This search concerns Si (P6_3/mmc): which biaxial strain in the (10-10) plane gives a strain normal to the plane of 1.77 %, within 0.20 %? Each run is a WC calculation in SIESTA. We can only run the calculations at -3, -1.5, +1.5 and +3 %.

The first run, at -1.5 %, gives 0.77 %. So far the result is too low. We know that a crystal that is stretched in a plane usually gets thinner across it, so the next run uses -3 %. It gives 1.66 %. The result matches the target within the tolerance, so we stop here.